We search for the thickness of a film with (010) faces at which the density of states near the Fermi level of TiSi (Cmmm) reaches 0.75 states/eV per atom within 0.01 states/eV per atom, using PBE calculations in Quantum ESPRESSO 7.5. The available settings are limited to 6.3, 10.5, 14.6 and 18.8 Å.

The search begins at 6.3 Å, which gives 0.77 states/eV per atom. Because the first run already sits at the end of the available range and its result is too high, the search continues on the one remaining side with 10.5 Å, which yields 0.75 states/eV per atom. This lies within the tolerance of the target, and the search ends here.